### Finding the biaxial strain in the (001) plane that gives In5Sb2P3 (Cm) the wanted minimum direct gap

We looked for the biaxial strain in the (001) plane at which the minimum direct gap of In5Sb2P3 (Cm) comes to 0.219 eV, give or take 0.006 eV. All runs were done with r2SCAN+rVV10 in VASP. We only have calculations at 0, +1.2, +2.4 and +3.6 %, so those are the settings to choose from.

The first run, at +1.2 %, gives 0.247 eV. This is too high. A single run can't tell us which way to move, so the next run is at +3.6 %, giving 0.151 eV.

A linear estimate from the last two runs points to about +1.9 %. We use +2.4 %, the closest setting available, and get 0.221 eV. That result is within the tolerance, which ends the search.